We look for a crystal with a minimum direct gap of 1.562 eV, within 0.100 eV, among 11 crystals of three elements, calculating one candidate after another with AM05 in VASP. The structures used here come from an earlier relaxation with PBEsol, a different method from the one used for the values. Each candidate comes with a known mean atomic mass, listed here:

```
candidate        mean atomic mass (u)
K3GaF6 (Fm-3m)                     30
ScAlO3 (R-3c)                      24
SnSeO4 (Pnma)                      44
TiWO5 (I4mm)                       45
TiSiC2 (P6_3mc)                    25
SrHfS3 (P4mm)                      72
Cd2SeS (R3m)                       84
SnTeO4 (Pnma)                      52
Ge5Te3S2 (Cm)                      81
YGaO3 (R32)                        41
HfWO5 (I4mm)                       63
```

Among crystals of three elements, a higher mean atomic mass has usually gone together with a smaller minimum direct gap. That pattern steers the search.

The first candidate is Cd2SeS, with a minimum direct gap of 0.728 eV.

Too low, so we turn to a lower mean atomic mass, choosing SrHfS3 (72 u), which gives 1.178 eV.

Joining the last two results with a straight line gives a mean atomic mass of about 62 u for the target, and among the remaining crystals HfWO5 (63 u) lies nearest. Its result is 1.504 eV.

This crystal is the one the search set out to find.